### Mo2C (CdI2 type): solving for the biaxial strain in the (10-10) plane at a wanted strain normal to the plane

For Mo2C (CdI2 type), I searched for the biaxial strain in the (10-10) plane that gives a strain normal to the plane of -0.414 % within 0.090 %, using HSE06 in the unnamed code. There are no runs outside -1.5, -0.75, +0.75 and +1.5 %, so intermediate settings cannot be checked.

A first run at -0.75 % yields 0.474 %. Current result: too high. A crystal that is stretched in a plane usually gets thinner across it, so the correction points one way, and +1.5 % is the next run. It gives -0.898 %. From a linear estimate the target lies at about +0.71 %, so next is +0.75 %, the closest available. It gives -0.452 %. That is within the tolerance of the target, so the search stops here after three runs.